The question is at which share of Si replaced by Al the density of states near the Fermi level of Si4Ge3C (P-43m) reaches 0.276 states/eV per atom, within 0.008 states/eV per atom. Calculations with PBEsol in Quantum ESPRESSO 7.5 are used to answer it. It should be recorded that runs were possible at 0, 6.25, 12.5 and 25 % and at no other settings.

The first run, at 6.25 %, gave 0.175 states/eV per atom. The value falls short of the target, and one run alone does not indicate the direction. A second run at 25 % gave 0.275 states/eV per atom. This meets the target of 0.276 states/eV per atom: at 25 %, the result is 0.275 states/eV per atom. The search took two runs.